# Identification of a crystal with a given basal-plane thermal expansion coefficient at 300 K among crystals that contain antimony

The aim was to identify, among 11 crystals that contain antimony, a crystal whose basal-plane thermal expansion coefficient at 300 K equals 5.81 ×10⁻⁶/K to within 1.00 ×10⁻⁶/K. Calculations at the PET-OMAD-S level were run with UPET for one candidate at a time. From earlier calculations, the following values of formation energy are available for the candidates.

```
candidate  structure  formation energy (eV/atom)
NaLi5Sb2        P3m1                       −0.60
CaMg2Sb2       P-3m1                       −0.73
AlB2SbP2        P3m1                       −0.01
In2SbP          P3m1                       −0.08
KSnSb         P6_3mc                       −0.34
Al2SbP          R-3m                       −0.17
KMgSb         P4/nmm                       −0.60
Mg3Sb2         P-3m1                       −0.38
InBSbN           R3m                        0.05
AlBSb2           R3m                        0.31
Al4SbAs3        P3m1                       −0.32
```

For crystals that contain antimony, it was found earlier that the basal-plane thermal expansion coefficient at 300 K is mostly smaller where the formation energy is higher. This trend is used in selecting candidates. The first candidate was CaMg2Sb2, for which a basal-plane thermal expansion coefficient at 300 K of 10.72 ×10⁻⁶/K was obtained. The value exceeds the target. Accordingly, NaLi5Sb2, whose formation energy is higher at −0.60 eV/atom, was calculated next and yielded 23.54 ×10⁻⁶/K. Contrary to the rule of thumb, the result for NaLi5Sb2 departed from the target. The formation energy alone is thus insufficient as a guide, and the search was continued. Since the last result was too high, a candidate with a higher formation energy was taken. For In2SbP (−0.08 eV/atom), 5.41 ×10⁻⁶/K was obtained. The target of 5.81 ×10⁻⁶/K is thus met within the tolerance, and the search is concluded after three runs.